## Minimum direct gap across crystals of space group P6_3/mmc: finding a suitable candidate

Target: a minimum direct gap of 1.271 eV, within 0.100 eV. Candidates: 15 crystals of space group P6_3/mmc. Method: PBEsol in VASP, one crystal per run.

The formation energies of the candidates, known from earlier calculations, are as follows:

| candidate | formation energy (eV/atom) |
|---|---|
| LiTaTe2 | −0.573 |
| RbBiTe2 | −0.595 |
| NaBeBi | 0.004 |
| Mg4ScAlO7 | −2.977 |
| KLiO2 | −0.951 |
| LaAgO2 | −2.245 |
| CsBr | −1.856 |
| LaAuO2 | −2.232 |
| AlInCd2O5 | −1.498 |
| AlAuS2 | −0.743 |
| BaPtS3 | −1.054 |
| ScAlCd4O7 | −1.852 |
| LaCuO2 | −2.358 |
| KNbS2 | −1.284 |
| AlAgO2 | −2.062 |

In earlier results for crystals of space group P6_3/mmc, candidates with a higher formation energy mostly showed a smaller minimum direct gap. That trend guides the selection here.

The first candidate is AlAuS2, and its minimum direct gap comes out at 1.672 eV.

Too high. We move to a crystal with a higher formation energy, namely LiTaTe2 (−0.573 eV/atom), which gives 0.993 eV.

To bring the value up toward the target, we try a lower formation energy. RbBiTe2, at −0.595 eV/atom, gives 1.267 eV.

This crystal meets the target of 1.271 eV within the tolerance, so it is the one we were looking for, found after three runs.